The question addressed here is which pressure gives BeSe (zinc blende) an elastic constant C44 of 70.07 GPa, to within 0.60 GPa. Runs are carried out with LDA in VASP. It should be borne in mind that the workflow permits runs at 0, 4, 8 and 12 GPa alone.

The search begins at 4 GPa, where the value is 75.28 GPa.

That is too high, but which way to go is not yet known from one run. A trial at 12 GPa gives 82.80 GPa.

A straight line through the last two runs reaches the target at about -1.5 GPa. The nearest available setting is 0 GPa, which gives 70.17 GPa.

This is within tolerance of the target, so the search ends here.

The following table sets out all of the runs above, in the order in which they were performed.

| pressure (GPa) | C44 (GPa) |
|---|---|
| 4 | 75.28 |
| 12 | 82.80 |
| 0 | 70.17 |